Using the unnamed code with r2SCAN, several runs were made to find the biaxial strain in the plane normal to [111] at which MgSe (rock salt) has a band gap of 2.40 eV, allowing a difference of 0.01 eV. No settings other than -2.5, -2.08, -1.25, -0.83, -0.42 and 0 % can be used in the calculations.

The value at -1.25 %, the first setting tried, is 2.44 eV. This is higher than the target. To see which direction helps, a second run is made at -2.5 %, with a result of 2.38 eV. Drawing a straight line through the last two results puts the target at about -2.08 %. The closest available setting is -2.08 %, and there the value is 2.40 eV. This is within the tolerance of the target, so the search ends here.

All of these runs are collected in the following table, in the order they were carried out.

| strain (%) | band gap (eV) |
|---|---|
| -1.25 | 2.44 |
| -2.5 | 2.38 |
| -2.08 | 2.40 |